Screening of crystals of space group R-3m for a target maximum zone-centre phonon frequency without LO shift

Among 10 crystals of space group R-3m, which one reaches a maximum zone-centre phonon frequency without LO shift of 357 cm⁻¹ within 20 cm⁻¹? PET-OMat-S calculations in UPET 0.3.1 test one candidate at a time.

From earlier calculations, the candidates have the following values of volume per atom:

| candidate | volume per atom (Å³) |
|---|---|
| Al4InN5 | 9.3 |
| Zr2SiC | 16.3 |
| Ru4Mo3 | 14.7 |
| Li2Zn4NiPt | 13.5 |
| Li6ZnAg | 16.6 |
| CdPb3S4 | 25.4 |
| SiC | 11.1 |
| VCr4N5 | 8.8 |
| AuBiS2 | 22.1 |
| Al4CoNiRu2 | 12.7 |

Earlier results for crystals of space group R-3m show that those with a larger volume per atom mostly have a lower maximum zone-centre phonon frequency without LO shift. This guides the choice among the candidates.

1. First comes Al4InN5. Its maximum zone-centre phonon frequency without LO shift is 780 cm⁻¹.
2. Too high, so the search moves to a larger volume per atom. The choice is Zr2SiC, with 16.3 Å³, which gives 546 cm⁻¹.
3. A straight line through the two latest results gives about 22.0 Å³ for the volume per atom. The nearest candidate left, AuBiS2 at 22.1 Å³, gives 230 cm⁻¹.
4. The value is too low. With a smaller volume per atom of 16.6 Å³, Li6ZnAg is next and gives 361 cm⁻¹.

Its result meets the target of 357 cm⁻¹ within the tolerance, and the search among the crystals ends.